At which strain along [111] under uniaxial stress would the volume per atom of AlB3P4 (P-43m) come to 14.372 Å³, within 0.006 Å³? We answered this with GFN1-xTB runs in tblite. The search was limited to the settings for which runs were possible, namely 0, +0.5, +1 and +1.5 %.

A first run at 0 % gave 14.334 Å³. So far the value had been too low. As stretching a crystal usually gives it more volume, the search continued at +1 %, where the result was 14.416 Å³. Following a straight line through the previous two runs to about +0.46 %, we ran at the nearest setting, +0.5 %, and obtained 14.375 Å³. It was within the tolerance, so the search stopped there.